# Searching crystals that contain arsenic for a chosen maximum zone-centre phonon frequency without LO shift

Goal: among 11 crystals that contain arsenic, find one whose maximum zone-centre phonon frequency without LO shift is 376 cm⁻¹ within 9 cm⁻¹. Method: PET-OMAD-S calculations in UPET, one candidate after another. The following table shows each candidate with its known mean atomic mass.

```json
[
  {"candidate": "K2TiAs2", "structure": "Ibam", "mean atomic mass (u)": 55.18},
  {"candidate": "BaAuAs", "structure": "P6_3/mmc", "mean atomic mass (u)": 136.41},
  {"candidate": "Cd3AsP", "structure": "Pmm2", "mean atomic mass (u)": 88.63},
  {"candidate": "Al3AsP2", "structure": "I-4m2", "mean atomic mass (u)": 36.30},
  {"candidate": "SrMg2AsP", "structure": "P4mm", "mean atomic mass (u)": 48.43},
  {"candidate": "Hg2AsI", "structure": "R3m", "mean atomic mass (u)": 150.75},
  {"candidate": "Cu4SbAs", "structure": "P4mm", "mean atomic mass (u)": 75.14},
  {"candidate": "BSi2As", "structure": "I-42d", "mean atomic mass (u)": 35.48},
  {"candidate": "Al2SbAs", "structure": "P4/mmm", "mean atomic mass (u)": 62.66},
  {"candidate": "AlIn3SbAs3", "structure": "Pmm2", "mean atomic mass (u)": 89.75},
  {"candidate": "Ga2AsP", "structure": "P3m1", "mean atomic mass (u)": 61.34}
]
```

The choice is guided by earlier results for crystals that contain arsenic. In these, the crystals with a higher mean atomic mass mostly have a lower maximum zone-centre phonon frequency without LO shift.

Candidate 1 is SrMg2AsP, with a calculated maximum zone-centre phonon frequency without LO shift of 387 cm⁻¹.

To lower the result, we choose a higher mean atomic mass. The candidate K2TiAs2 (55.18 u) gives 373 cm⁻¹.

No further crystals need to be checked, because this result is within the tolerance. This crystal is the one that was looked for.